**Matching a prescribed Young's modulus within a set of crystals of space group P-4m2**

The question here is which of 10 crystals of space group P-4m2 has a Young's modulus of 44.9 GPa, within 5.0 GPa. The Young's modulus is calculated for one candidate at a time with PBE in the unnamed code. Values of the volume per atom, known from earlier calculations, are collected below for all candidates.

| candidate | volume per atom (Å³) |
|---|---|
| Ge3Pb | 28.477 |
| In6BiSb5 | 37.112 |
| Al6BiSb5 | 30.637 |
| GaInAs2 | 26.573 |
| TaSiC2 | 12.497 |
| MgZn2CdTe4 | 32.360 |
| Ga6BiSb5 | 30.561 |
| Al2Ga3InN6 | 12.017 |
| Ga2AsP | 22.230 |
| ZnCuO2 | 12.036 |

Within crystals of space group P-4m2, earlier results show that the Young's modulus is mostly lower where the volume per atom is larger. This tendency guides the selection.

First, Ga6BiSb5 is calculated, giving a Young's modulus of 66.7 GPa.

With the value too high, MgZn2CdTe4 follows, having a larger volume per atom of 32.360 Å³. It gives 43.6 GPa.

Since the result is close enough to the target of 44.9 GPa, this is the crystal sought, found after two runs.